The task: find which of 11 crystals of space group R3m reaches an effective electron mass of 0.7 mₑ, within 0.1 mₑ, calculating one candidate at a time with LDA in GPAW 26.7.0. All structures had first been relaxed, using PBE+D3(BJ). Earlier calculations supply the following values of band gap:

| candidate | band gap (eV) |
|---|---|
| WSeS | 0.8 |
| LiYNCl | 3.4 |
| MoSe2 | 0.7 |
| GaInS2 | 0.7 |
| LiGaNCl | 2.3 |
| BiAsTeSe2 | 0.3 |
| SnPbP2 | 0.3 |
| ZnSnTeSe | 0.3 |
| LiAlNCl | 4.1 |
| MoTeSe | 0.5 |
| Zn2PI | 0.7 |

In earlier results for crystals of space group R3m, band gap and effective electron mass mostly rise together, a larger band gap coming with a larger effective electron mass. The next candidate is chosen accordingly.

First comes LiGaNCl, which gives 0.2 mₑ. That is too low, so a crystal with a larger band gap comes next: LiAlNCl, with 4.1 eV. It gives 0.8 mₑ. This crystal is the one looked for, found after two runs.